# Which of the crystals that contain boron reaches the wanted elastic constant C11

Which of 12 crystals that contain boron has an elastic constant C11 of 245.0 GPa, within 30.0 GPa? The elastic constant C11 is calculated with LDA in SIESTA, one candidate at a time.

Earlier calculations give the formation energy for each candidate, as listed below.

```
candidate    structure  formation energy (eV/atom)
BN            wurtzite                     -1.8320
BN            P6_3/mmc                     -1.7128
InBP2            P-4m2                      0.0232
BN               P-6m2                     -1.7308
BP         zinc blende                     -0.4677
B2AsN            P-4m2                     -0.2374
AlBP2            P-4m2                     -0.2902
B2PN              P3m1                     -0.5836
GaBP2            P-4m2                     -0.2291
B2PN             P-4m2                     -0.6244
AlBAsN             R3m                     -0.8335
B2PN               R3m                     -0.5980
```

In crystals that contain boron, as earlier results show, the elastic constant C11 mostly falls as the formation energy rises: a higher formation energy goes with a lower elastic constant C11. This guides the search. The search starts with BP, which gives 341.3 GPa. Since the value is too high, B2AsN is chosen next for its higher formation energy, -0.2374 eV/atom. It gives 462.0 GPa. This is against the rule of thumb: B2AsN lies further from the target. Other factors besides the formation energy matter. The search continues. Since the value is too high, InBP2 is chosen next for its higher formation energy, 0.0232 eV/atom. It gives 184.7 GPa. Joining the last two results by a straight line suggests a formation energy of about -0.0335 eV/atom. GaBP2, at -0.2291 eV/atom, is the nearest remaining candidate and gives 244.0 GPa. This crystal is the one that was looked for, and the search ends after four runs.